The task is to find, among 10 crystals of space group R3, one whose minimum direct gap is 2.431 eV within 0.070 eV. Calculations use revTPSS in VASP 6.6.1, one crystal at a time. All crystal structures had first been relaxed with r2SCAN. The table gives the known mean atomic mass for every candidate.

```
candidate,mean atomic mass (u)
Zr3Ge3N8,43
Zr3Sn3N8,53
BaCaScNbO6,41
LiTiSnBiO6,48
Ru4Si3Ge,70
ZnSn2PbO6,61
Li2TaBiO6,50
MgZnSn2O6,42
Zr3Si3N8,34
BaSrScNbO6,46
```

The choice is guided by earlier results for crystals of space group R3: where the mean atomic mass is higher, the minimum direct gap is mostly smaller.

1. First: Li2TaBiO6, with a minimum direct gap of 2.018 eV.
2. To bring the value up, BaSrScNbO6 follows, whose mean atomic mass of 46 u is lower. Result: 3.023 eV.
3. The last two results, on a straight line, call for a mean atomic mass near 48 u. LiTiSnBiO6 comes closest with 48 u and gives 2.396 eV.

This crystal is the one looked for, found after three runs.